Exercise: at which biaxial strain in the (100) plane does the strain normal to the plane of WMoO6 (I4/mmm) reach 0.538 %, within 0.100 %? We answer this with calculations using PBEsol in Quantum ESPRESSO 7.5. The runs can be done at -1.5, -0.75, +0.75 and +1.5 %. No other settings are possible.

The first setting is +1.5 %. The value there is -1.167 %. We have a value that is too low. It is known that a crystal that is stretched in a plane usually gets thinner across it. This points to -0.75 % as the next setting. That run gives 0.598 %. That is within the tolerance, and no further run is needed. The exact target of 0.538 % would lie at about -0.674 %, by interpolation between the runs.